# A search among crystals of space group F-43m that contain chlorine for a crystal with a given volume per atom

Which of 10 crystals of space group F-43m that contain chlorine has a volume per atom of 29.263 Å³, within 0.200 Å³? We calculate the volume per atom one candidate at a time with PBEsol in Quantum ESPRESSO. The table below gives the known mean atomic mass of each candidate.

| candidate | mean atomic mass (u) |
|---|---|
| CsNaYTlCl6 | 66.2 |
| CsRbNaYCl6 | 54.3 |
| BaNaSrClO6 | 37.9 |
| KAgWCl6 | 60.4 |
| CsRbPdCl6 | 59.7 |
| RbKInCuCl6 | 51.6 |
| KNaWCl6 | 51.0 |
| CsRbSCl6 | 51.5 |
| CsRbInAgCl6 | 65.4 |
| CsRbScTlCl6 | 68.0 |

The choice of candidates was guided by earlier results for crystals of space group F-43m that contain chlorine, in which a higher mean atomic mass mostly came with a larger volume per atom.

1. Starting with RbKInCuCl6, the calculated volume per atom is 24.790 Å³.
2. Since the result lies below the target, we turn to a crystal with a higher mean atomic mass, namely CsRbPdCl6 (59.7 u), which yields 27.931 Å³.
3. A linear estimate from the last two results places the target near a mean atomic mass of 63.1 u, so we take CsRbInAgCl6, the closest remaining candidate at 65.4 u, which yields 27.693 Å³.
4. Against the rule of thumb, the step to CsRbInAgCl6 moved the result away from the target. The mean atomic mass is therefore not all that matters, and we carry on. With the result too low, the search moves to CsRbScTlCl6, whose mean atomic mass of 68.0 u is higher, and obtains 32.420 Å³.
5. Following a linear estimate of about 66.3 u for the mean atomic mass, we choose CsNaYTlCl6, the closest remaining candidate at 66.2 u, and obtain 29.397 Å³.

Since this result lies within the tolerance, the crystal is the one sought, and no further candidates were needed.